## Adjustment of biaxial strain in the (010) plane to reach the required density of ScVGe4 (F222)

At which biaxial strain in the (010) plane does the density of ScVGe4 (F222) come to 6.339 g/cm³, within 0.010 g/cm³? Calculations with PET-OMat-S in UPET answer this. Only the settings -1, -0.5, 0, +0.5 and +1 % can be run.

Run 1 at 0 %: 6.431 g/cm³. Status: too high. Because stretching a crystal usually lowers its density, the search moves to +0.5 %, which yields 6.383 g/cm³. A straight line through the last two runs reaches the target at about +0.96 %. The nearest available setting is +1 %, which gives 6.335 g/cm³. The result meets the target of 6.339 g/cm³ within tolerance. The search ends after three runs.